The search looked for a mean nearest-neighbour distance of 1.689 Å, within 0.030 Å, among 12 crystals that contain tin. Each candidate was calculated in turn in Quantum ESPRESSO at the PBE level.

The mean atomic mass was already known for each candidate and is listed below.

```
candidate           mean atomic mass (u)
Si2GeSnO8 (P1)                      31.3
ZnSnO2 (R-3m)                       54.0
InCu2Sn (P-6m2)                     90.2
Ni3Au2Sn2 (C2/m)                   115.3
ZnFeNiSn (P4mm)                     74.7
CoCuSn2 (Pnnm)                      90.0
IrSn2 (fluorite)                   143.2
Y2AlGe2Sn (C2/m)                    78.1
Zr2Al3Sn3 (P-4m2)                   77.4
SrCaSnPbO6 (Cm)                     55.0
MnZnNiSn (P4mm)                     74.4
SnPb3TeS3 (P4/mmm)                 120.5
```

For crystals that contain tin, earlier results indicated that the mean nearest-neighbour distance was mostly larger where the mean atomic mass was higher. This rule guided the search. The first candidate was SrCaSnPbO6, whose mean nearest-neighbour distance came out as 2.166 Å. Too high. The search moved to a lower mean atomic mass and chose Si2GeSnO8, at 31.3 u, which gave 1.690 Å. This was the crystal sought, and the search ended after two runs.